This work finds, by MACE-MPA-0 calculations with MACE, the strain along [010] under uniaxial stress for which the mean nearest-neighbour distance of Zr2CN (C2/m) equals 2.3067 Å to within 0.0007 Å. Within this study, simulations are restricted to -2.4, -1.6, -0.8 and 0 %.

At 0 %, the initial calculation yields 2.3139 Å. Physical reasoning sets the next step: stretching a crystal usually moves its atoms apart. As the value is too high, the search continues at -1.6 % and obtains 2.3064 Å.

Agreement with the target of 2.3067 Å is within the tolerance, which concludes the search after two runs. Exactly 2.3067 Å corresponds, by interpolation, to roughly -1.536 %.